Tuning the density of Cd4TeSe3 (P3m1) by strain along [0001] under uniaxial stress

This brief looks for the strain along [0001] under uniaxial stress at which Cd4TeSe3 (P3m1) has a density of 5.872 g/cm³, to within 0.008 g/cm³. The calculations use bond-order and are run with LAMMPS. For reference, the available settings are -3, -1.5, 0, +1.5 and +3 %, and no others.

The first run, at -3 %, gives 5.889 g/cm³. The value so far is too high. Since stretching a crystal usually lowers its density, the next run moves to 0 %, which gives 5.818 g/cm³. The target lies between the results at -3 % and 0 %, so the next run is at -1.5 %, between the two. It gives 5.851 g/cm³. The search ends without a match. The target of 5.872 g/cm³ lies between the results for -3 % and -1.5 %, two neighbouring settings, but neither is within the tolerance. The closest is -3 %, with 5.889 g/cm³. A straight line between the two results reaches the target at about -2.3 %.